This section seeks the pressure that brings the lattice parameter a of SiGe2 (C2/m) to 13.224 Å within 0.020 Å, using a series of GFN1-xTB calculations in tblite. The set of settings at which calculations were possible is limited to 0, 2, 4 and 8 GPa.

The starting point is 0 GPa, for which the calculation returns 13.437 Å. Given that the present result is too high, and given that pressure usually shortens the lattice parameters, the appropriate next setting is 2 GPa. It gives 13.325 Å. A linear estimate from the last two runs places the target near 3.8 GPa. The closest setting that can be used is 4 GPa, and there the value is 13.227 Å. The target is thus reached within the tolerance, and the search ends here.